# CsOs2O6 (Fd-3m): choosing the biaxial strain in the (001) plane to reach a given volume per atom

I searched for the biaxial strain in the (001) plane at which the calculated volume per atom of CsOs2O6 (Fd-3m) equals 14.383 Å³ within 0.050 Å³. All runs used PBEsol in GPAW. I could run the calculations only at the following settings: -3, -1.5, 0, +1.5 and +3 %.

I began at +1.5 %, which gave 14.627 Å³. The last result was too high, and because stretching a crystal usually gives it more volume, the following run used −1.5 %. It returned 14.100 Å³. From a straight line through the previous two runs, I estimated about +0.1 %. The nearest setting available was 0 %, where the value came out as 14.364 Å³. With this value inside the tolerance, I ended the search, having made three runs.